### Selection among crystals that contain bromine by band gap

Which of 15 crystals that contain bromine has a band gap of 4.760 eV within 0.100 eV? Candidates are calculated one at a time with PBE in ABINIT. Candidate formation energies from earlier calculations are tabulated below.

| candidate | formation energy (eV/atom) |
|---|---|
| Cs3HBr2 (P-6m2) | -1.26 |
| InBr (CsCl type) | -0.71 |
| CsPbBr3 (cubic perovskite) | -1.40 |
| K2PtBr6 (Fm-3m) | -1.10 |
| Ag6BrClO2 (P4/mmm) | -0.11 |
| CsRbSnI4Br2 (Cm) | -1.13 |
| Ag2Br3 (R-3c) | -0.35 |
| Cs2Sn4Br5Cl5 (Cm) | -1.25 |
| Na6BrCl5 (Cmmm) | -1.81 |
| RbKSeBr6 (P4/nmm) | -1.01 |
| TlBr (CsCl type) | -0.90 |
| KLiPdBr4 (Pmmm) | -1.11 |
| K2WBr5Cl (I4mm) | -1.14 |
| Rb2SnI4BrCl (I4mm) | -1.13 |
| K2ReBr6 (Fm-3m) | -1.09 |

Guide for crystals that contain bromine: a higher formation energy mostly means a smaller band gap, according to earlier results.

1. Candidate 1: Ag6BrClO2. Result: 0.000 eV.
2. To raise the value, a crystal with a lower formation energy is taken: CsPbBr3, at -1.40 eV/atom. Its result is 1.796 eV.
3. The result is below the target, so the next candidate has a lower formation energy: Na6BrCl5, at -1.81 eV/atom. It gives 4.792 eV.

The target of 4.760 eV is met by this crystal, and the search stops here.